For CdCO3 (R-3c), the pressure is sought at which the volume per atom equals 11.135 Å³ to within 0.060 Å³. The runs use PBEsol in VASP 6.6.1. Calculations can be done at 0, 3, 6 and 12 GPa and at no other setting.

The first run, at 0 GPa, gives 11.491 Å³.

It is known that pressure lowers the volume per atom. With the current value too high, the search continues at 3 GPa, which yields 11.156 Å³.

This is within the tolerance, and the search ends.